The aim was to identify, among 12 crystals that contain zinc, a crystal whose effective hole mass is 1.286 mₑ to within 0.050 mₑ, with each candidate calculated in turn by LDA in SIESTA. Structural relaxation preceded these calculations and was done with r2SCAN. Earlier calculations provide the band gap for every candidate, as summarized below.

| candidate | structure | band gap (eV) |
|---|---|---|
| Zn5PbTe6 | P3m1 | 0.526 |
| MgZnCd3Te5 | R3m | 0.765 |
| ZnCd5W2N8 | P1 | 1.359 |
| Ta2Zn4O9 | P-3c1 | 3.038 |
| Mg2ZnHgTe3S | Pmm2 | 0.584 |
| CaZn2O3 | P3m1 | 1.027 |
| Zn3WN4 | Pmn2_1 | 2.686 |
| ZnAg2SnS4 | Pmn2_1 | 0.364 |
| ZnGeO3 | R3c | 1.724 |
| Mg3Zn5S8 | Pm | 2.420 |
| Zn5HgTe6 | P3m1 | 0.429 |
| ScZn4AlO7 | P6_3/mmc | 2.062 |

In earlier results for crystals that contain zinc, crystals with a larger band gap mostly had a larger effective hole mass as well, which guides the selection here.

We began with Mg2ZnHgTe3S, whose effective hole mass comes out as 0.529 mₑ. The value lies below the target, and the next candidate, ZnGeO3, has a larger band gap of 1.724 eV. It yields 2.603 mₑ. On a linear estimate, the target should be met at a band gap near 1.000 eV. CaZn2O3, with a band gap of 1.027 eV, is the nearest of the remaining crystals and gives 1.065 mₑ. On a linear estimate from the two most recent results, the target corresponds to a band gap near 1.127 eV. The closest remaining candidate is ZnCd5W2N8, at 1.359 eV. Its result is 1.286 mₑ. The search therefore ends with this crystal, which is the one that was sought.